Using PBE in Quantum ESPRESSO 7.5, I looked for the biaxial strain in its plane at which the mean nearest-neighbour distance of NiSe (single layer) equals 2.348 Å to within 0.001 Å. Only the following settings could be computed: 0, +1, +2 and +4 %.

My first run, at +4 %, gives 2.352 Å. So far the value was too high. It is well established that stretching a crystal usually moves its atoms apart, so the next setting to try was +1 %, and it gave 2.342 Å. The linear estimate from the last two runs is about +2.8 %. The nearest setting I can use is +2 %, which gives 2.345 Å. Neither +2 % nor +4 % comes close enough, even though these neighbouring settings bracket the target of 2.348 Å. Of the two, +2 % gets nearer, with 2.345 Å. Drawing a straight line between their results, I estimate the target would be reached at about +2.9 %.